Searching crystals of space group C2/m for a chosen formation energy

This search goes through 14 crystals of space group C2/m to find one with a formation energy of -1.660 eV/atom, within 0.070 eV/atom. The formation energy is calculated with PET-OMAD-S in UPET 0.3.1, one candidate at a time. Before starting, here is the mean atomic mass of each candidate, which is already known.

```
candidate    mean atomic mass (u)
GaAlSb2                      85.1
W6Mo                        171.3
YSc4Al2N7                    30.1
Pb8TeSe7                    146.1
Sc2Ga2InN5                   41.4
Hf2V2CN3                     64.1
BaMg2SbAs                    76.5
TaAl6W                       65.8
ZrNbN2                       53.0
Cu3Au4PdSn4                 130.0
Sc2GaN3                      33.6
MgZn3W4N8                    66.7
BaSrCd4As4                   97.4
TaIr5                       190.3
```

What do earlier results for crystals of space group C2/m tell us? Mostly, a higher mean atomic mass goes together with a higher formation energy, and we will let this guide the choice.

To start, we calculate Cu3Au4PdSn4 and obtain -0.182 eV/atom. Because the result is too high, we choose YSc4Al2N7, whose mean atomic mass of 30.1 u is lower. Its result is -1.720 eV/atom. This is the crystal we were looking for, so the search is finished.